The question is which of 14 crystals of three elements has a formation energy of -0.79 eV/atom, within 0.03 eV/atom. The formation energy is calculated with PBEsol in VASP, one candidate at a time.

Input data: the mean nearest-neighbour distance of each candidate, from earlier calculations.

```
candidate	mean nearest-neighbour distance (Å)
NiPtMo (Imm2)	2.620
CuAg2Sn3 (R-3c)	2.705
LuMn2Sb2 (P-3m1)	2.675
ZnSnP2 (I-42d)	2.401
GdRu3Si2 (P6/mmm)	2.535
Li4Sb3Br3 (Cm)	2.611
FePd6Pt (Cmcm)	2.696
Al4AsP3 (Amm2)	2.379
Hg5Te4Se (I4/mmm)	2.907
Sc3AlN (Pm-3m)	2.369
AlGa4N5 (R3m)	1.928
Ni4SiGe (Pmn2_1)	2.326
Al2TeC (P-4m2)	2.180
ZnAlIn (P4mm)	2.684
```

Earlier results for crystals of three elements show a trend. Those with a larger mean nearest-neighbour distance mostly have a higher formation energy. This guides the choice of candidates. The first calculation is for CuAg2Sn3. The result is 0.00 eV/atom. The value lies above the target. So the next candidate should have a smaller mean nearest-neighbour distance. Al2TeC is chosen, at 2.180 Å. Its result is -0.02 eV/atom. Too high. The next pick is AlGa4N5, whose mean nearest-neighbour distance is smaller, at 1.928 Å. It gives -0.79 eV/atom. The tolerance is met. This crystal is the result of the search.